For Hf3TiS8 (single layer), the share of Hf replaced by Zr giving a lattice parameter b of 7.1105 Å, with a tolerance of 0.0050 Å, was searched for. The calculations were carried out at the PBEsol level using VASP. Runs are available at 0, 33.3, 66.7 and 100 % only.

The starting point was 0 %, for which 7.0810 Å was found.

A value below the target was obtained in the first run, which used a setting at one end of the range. The search is therefore continued on the one remaining side, with 33.3 %. The result is 7.1016 Å.

The last step went in the right direction but not far enough. The next run was therefore made further on, at 100 %, and gave 7.1463 Å.

The target falls between the values obtained at 33.3 % and 100 %. An intermediate run at 66.7 % gave 7.1254 Å.

The search is ended without a suitable setting. For the neighbouring settings 33.3 % and 66.7 %, results on either side of 7.1105 Å were obtained, and neither lies within the tolerance. The nearest result, 7.1016 Å, was given by 33.3 %. Linear interpolation between the two places the target at about 46 %.